Here the task is to find, among 13 crystals that contain titanium, a crystal with a degree of spin polarisation near the Fermi level of 84.7 %, within 3.0 %. The degree of spin polarisation near the Fermi level is calculated in VASP 6.6.1 with LAK, candidate by candidate. Before these calculations, the structures were relaxed with PBEsol. The following table gives the known mean atomic mass of every candidate.

\begin{tabular}{lr}
\hline
candidate & mean atomic mass (u) \\
\hline
SrLaTiFeO6 (F-43m) & 42.62 \\
TiAu (CsCl type) & 122.42 \\
TiTaO4 (Cmmm) & 48.80 \\
TiAu (Pmma) & 122.42 \\
Ti2CoNiO6 (R3) & 30.94 \\
TiAlCoRh (Pmmm) & 59.17 \\
Ti3CrCN3 (Pm) & 31.20 \\
TiPt4Mo (F-43m) & 154.02 \\
Ti2FeTe3Se (Cm) & 87.62 \\
Sr2TiRuO6 (P4/mmm) & 42.02 \\
TiFeO3 (R-3) & 30.34 \\
TiTaO4 (P-4m2) & 48.80 \\
TiSiN (Pmn2\_1) & 29.99 \\
\hline
\end{tabular}

The choice of candidates rests on earlier results for crystals that contain titanium: in these, a higher mean atomic mass usually comes with a lower degree of spin polarisation near the Fermi level.

TiPt4Mo is taken first, with a result of 13.2 %. The value falls short of the target, so the search moves to a lower mean atomic mass, taking TiAlCoRh (59.17 u). Its result is 86.5 %. With this result the search is complete after two runs, and this crystal is the one sought.